We want to find the strain along [001] under uniaxial stress at which NbH2 (fluorite) has a mean nearest-neighbour distance of 1.9621 Å, give or take 0.0005 Å. The runs use PBEsol in the unnamed code. Only the following settings are available for runs: -2.4, -1.2, 0, +1.2 and +2.4 %.

Running at 0 % first, we obtain 1.9564 Å. The result so far is too low. Since stretching a crystal usually moves its atoms apart, the next run moves to +2.4 %, which gives 1.9620 Å. This is within the tolerance of the target, so the search stops here.